The question addressed here is which share of As replaced by N gives GaAs (zinc blende) a mean nearest-neighbour distance of 2.490 Å, to within 0.020 Å. Runs are carried out with PBE+D3 in GPAW. Calculations can be run only at the following settings: 0, 25, 50, 75 and 100 %.

At 50 %, the starting point, the result is 2.161 Å.
That is too low, but which way to go is not yet known from one run. A trial at 75 % gives 2.083 Å.
Since the value moved further from the target, the next run goes the other way, to 0 %. The result is 2.481 Å.
The result is within tolerance, which concludes the search.